rev-vdW-DF2 calculations in VASP 6.6.1 are used to find at which biaxial strain in the (001) plane the in-plane stress of SiSe2 (Ibam) equals 0.58 GPa, within 0.08 GPa. The accessible settings are limited to -3, -1.5, +1.5 and +3 %, and no intermediate values can be run.

A first run at +1.5 % yields 0.35 GPa. It is known that more stretching needs more tensile stress. With the current value too low, the search moves to +3 %, and the run returns 0.60 GPa. Here the result falls within the tolerance, which concludes the search. By interpolation, the setting for exactly 0.58 GPa is about +2.88 %.